# Screening crystals of three elements for a given formation energy

To find which of 13 crystals of three elements has a formation energy of -1.69 eV/atom within 0.07 eV/atom, I calculated the candidates one by one with PBE in GPAW 26.7.0.

I used the already known mean atomic masses of the candidates, collected in the following table.

\begin{tabular}{lr}
\hline
candidate & mean atomic mass (u) \\
\hline
TaSi4C5 (P3m1) & 35 \\
FePO4 (Cmcm) & 25 \\
ZnBeS2 (P3m1) & 35 \\
TiVCu2 (Pmm2) & 56 \\
Ni2AuSn (Heusler) & 108 \\
ZrTa3Si4 (Pmm2) & 93 \\
Hf2VRe3 (P6\_3/mmc) & 161 \\
TiGe3O8 (Pmmm) & 33 \\
MgRhAs2 (R3m) & 69 \\
Sc2PBr3 (P4/mmm) & 60 \\
ZrCo3P2 (P6/mmm) & 55 \\
ZrSiO4 (C222\_1) & 31 \\
Mg3CdS4 (P3m1) & 39 \\
\hline
\end{tabular}

Among crystals of three elements, a higher mean atomic mass has mostly gone with a higher formation energy in earlier results, and I chose candidates accordingly. The formation energy of ZrCo3P2, the first candidate, is -0.72 eV/atom. The value is above the target. Moving to a lower mean atomic mass, I calculated FePO4, whose mean atomic mass is 25 u, and found -1.71 eV/atom. The search therefore ends here, with this crystal as the one sought.